**Search over biaxial strain in the (10-10) plane for a target strain normal to the plane in Al3In2P5 (R3m)**

We want to know the biaxial strain in the (10-10) plane at which Al3In2P5 (R3m) has a strain normal to the plane of -0.501 %, to within 0.100 %. The runs below were done with SevenNet-l3i5+D3(BJ) in SevenNet 0.13.0. Keep in mind that runs exist for -1.5, -0.75, +0.75 and +1.5 % only.

Starting at -0.75 %, we obtain 0.574 %. At this point the result is too high. It is known that a crystal that is stretched in a plane usually gets thinner across it. The search therefore continues with +1.5 %, and the value becomes -1.070 %.

A straight line through the two latest points meets the target at roughly +0.72 %, so the next run is at the nearest available setting, +0.75 %. It yields -0.549 %. With this result the target of -0.501 % is met, and the search ends.

All runs mentioned above appear in the table below, listed in the order in which they were made.

| strain (%) | normal strain (%) |
|---|---|
| -0.75 | 0.574 |
| 1.5 | -1.070 |
| 0.75 | -0.549 |